## A search among nitrogen-doped crystals for a prescribed maximum gap near the Fermi level

Calculations with PBEsol, performed in the unnamed code for one candidate at a time, are used to find which of 11 nitrogen-doped crystals has a maximum gap near the Fermi level of 1.413 eV to within 0.100 eV.

The change in volume per atom of each candidate is known from earlier calculations and is listed below.

```
candidate  crystal structure                                                                defect  change in volume (%)
CaCO3                   R-3c                                             N-doped, cell of 40 atoms                 0.591
SrTiO3      cubic perovskite                                             N-doped, cell of 40 atoms                 0.528
Cd5SeS4                  R3m                                             N-doped, cell of 30 atoms                -3.129
Ca2GeO4               P2_1/c                                             N-doped, cell of 28 atoms                 0.822
CdHClO                P6_3mc                                             N-doped, cell of 32 atoms                 0.296
Y2TaNbO8                  P1                                             N-doped, cell of 24 atoms                 1.098
Mg3ZnO4                 R-3m                                             N-doped, cell of 32 atoms                 0.430
RbCOF3                P2_1/c                                             N-doped, cell of 24 atoms                 1.425
La2O3                   C2/m  N-doped, −4.5% biaxial strain in the (11-20) plane, cell of 25 atoms                 0.727
BiSeO                 I4/mmm                                             N-doped, cell of 30 atoms                 0.651
MgTa2O6               Pmn2_1                                             N-doped, cell of 36 atoms                 0.637
```

Among nitrogen-doped crystals, a larger change in volume per atom has in earlier results mostly gone with a larger maximum gap near the Fermi level, and the selection is guided accordingly.

The first candidate is N-doped Ca2GeO4, with a calculated maximum gap near the Fermi level of 2.775 eV. As the result exceeds the target, the next candidate should have a smaller change in volume per atom. N-doped CdHClO, at 0.296 %, is chosen and yields 1.833 eV. Since the result is too high, the search moves to a smaller change in volume per atom. The candidate N-doped Cd5SeS4, whose change in volume per atom is -3.129 %, gives 0.596 eV. No untried candidate has a change in volume per atom between -3.129 % and 0.296 %, which is the range indicated by the results so far and by the rule guiding the search. The search is therefore closed after three runs. The closest result was 1.833 eV, for N-doped CdHClO.